Using PET-OMAD-S in UPET 0.3.1, we went through 10 crystals with the fcc structure one candidate at a time, looking for one with a transverse speed of sound of 1.470 km/s, within 0.100 km/s.

The mean nearest-neighbour distance of each candidate is known from earlier calculations and is listed below.

| candidate | mean nearest-neighbour distance (Å) |
|---|---|
| Ag | 2.86 |
| Y | 3.52 |
| Pd | 2.74 |
| Au | 2.88 |
| Tc | 2.71 |
| Sr | 4.19 |
| Ir | 2.71 |
| Ru | 2.66 |
| Pb | 3.49 |
| Cu | 2.52 |

For crystals with the fcc structure, earlier results indicate that the transverse speed of sound is mostly lower where the mean nearest-neighbour distance is larger. We rely on this when choosing candidates.

1. We begin with Y, whose transverse speed of sound comes out at 2.200 km/s.
2. The value lies above the target, so we move to Sr, whose larger mean nearest-neighbour distance of 4.19 Å should help. It gives 1.509 km/s.

The result falls within the tolerance, so this is the crystal the search was after.